## Finding the pressure at which TiTaN2 (P-6m2) reaches a target volume per atom

We sought the pressure at which the volume per atom of TiTaN2 (P-6m2) reaches 9.627 Å³, within 0.010 Å³, using LDA calculations in GPAW. Within this study, runs can be made at 0, 2, 4 and 8 GPa and at no other setting.

At 8 GPa, the initial calculation yields 9.468 Å³.

At this stage the result was too low. It is known that pressure lowers the volume per atom, so 4 GPa was chosen next, giving 9.571 Å³.

From a straight line through the two most recent points, the target lies at roughly 1.8 GPa. At 2 GPa, the closest setting available, we obtain 9.625 Å³.

Since this result is within the tolerance, no further runs were needed. In total, the search took three runs.